Runs with PBEsol in the unnamed code search for the strain along [0001] under uniaxial stress that brings the uniaxial stress of YCuO2 (P6_3/mmc) to -1.79 GPa, within 0.30 GPa. Runs are possible only at -1.6, -0.8, +0.8 and +1.6 %.

A first calculation at +0.8 % returns 1.74 GPa.

Current value: too high. It is known that more stretching needs more tensile stress. Accordingly, -0.8 % comes next and gives -1.73 GPa. Close enough to -1.79 GPa. The search stops after two runs.